**Adjusting biaxial strain in the (11-20) plane to reach a target in-plane stress in Lu2YScO6 (R3)**

Target for this search: an in-plane stress of -2.368 GPa for Lu2YScO6 (R3), within 0.200 GPa, set by choosing the biaxial strain in the (11-20) plane. The runs are done with PBEsol in VASP. For now, the runs are limited to the settings -1, -0.5, +0.5 and +1 %.

At -0.5 %, the first result is -1.221 GPa. The value so far is too high. Because more stretching needs more tensile stress, the next run uses -1 %, which gives -2.468 GPa. With this result inside the tolerance, no further runs are needed.